Here we look for a crystal among 9 crystals of space group P4/mmm with a formation energy of −1.96 eV/atom, within 0.08 eV/atom, calculating the formation energy with RPA@r2SCAN in VASP 6.6.1 candidate by candidate. The crystal structures were relaxed with r2SCAN before these calculations. Below is the mean atomic mass of each candidate, known beforehand.

| candidate | mean atomic mass (u) |
|---|---|
| Pt2B | 133.7 |
| SrCdO2 | 58.0 |
| TiAl2Ni | 40.1 |
| CaCdO2 | 46.1 |
| AlCu2W | 84.5 |
| CaCuO2 | 33.9 |
| In2AsP | 83.9 |
| TaPd | 143.7 |
| MgCdO2 | 42.2 |

For crystals of space group P4/mmm, earlier results point to a simple pattern: the mean atomic mass and the formation energy tend to rise together. A higher mean atomic mass mostly means a higher formation energy, and the choice follows from that. The first crystal calculated is TiAl2Ni. Its formation energy is −0.52 eV/atom. That is too high, so the next candidate has a lower mean atomic mass: CaCuO2, with 33.9 u. It gives −1.95 eV/atom. This crystal is within the tolerance, and the search is complete.